Tuning the volume per atom of Sc3InN4 (R-3m) by strain along [1-100] under uniaxial stress

Goal: find the strain along [1-100] under uniaxial stress that brings the volume per atom of Sc3InN4 (R-3m) to 12.103 Å³, give or take 0.010 Å³. Method: PBE, code: Quantum ESPRESSO 7.5. Only 0, +1.2, +2.4 and +3.6 % are available as settings for a run.

The first run, at +2.4 %, gives 12.020 Å³.

The current result is too low. It helps to recall that stretching a crystal usually gives it more volume. Following that, we moved to +3.6 %, with a result of 12.110 Å³. This is within the tolerance, and the search is complete after two runs.